The task: find one of 9 crystals that contain germanium whose band gap is 1.8 eV, within 0.1 eV. We calculate candidates one by one with PBE+D3 in SIESTA 5.4.2. Earlier work gives us the mean nearest-neighbour distance for all candidates. The table collects them.

| candidate | mean nearest-neighbour distance (Å) |
|---|---|
| SiGe5Sn2 (Fmm2) | 2.532 |
| GeSe2 (Ibam) | 2.425 |
| Li2CdGeO4 (C222_1) | 1.892 |
| Ge3SnO8 (P2) | 1.915 |
| Si2GeSnO8 (Immm) | 1.844 |
| SiGe5Sn2 (Ama2) | 2.524 |
| GeO2 (P4_2/mnm) | 1.914 |
| ZnCu2GeSe4 (I-42m) | 2.414 |
| ZnCu2GeTe4 (I-42m) | 2.584 |

Among crystals that contain germanium, a larger mean nearest-neighbour distance mostly goes with a smaller band gap, as earlier results show. This guides our next pick.

The first candidate is GeO2. Its band gap comes out as 0.7 eV.

The result lies below the target. The next candidate needs a smaller mean nearest-neighbour distance. We take Si2GeSnO8 (1.844 Å) and get 1.8 eV.

This crystal fits the target of 1.8 eV. We end the search here.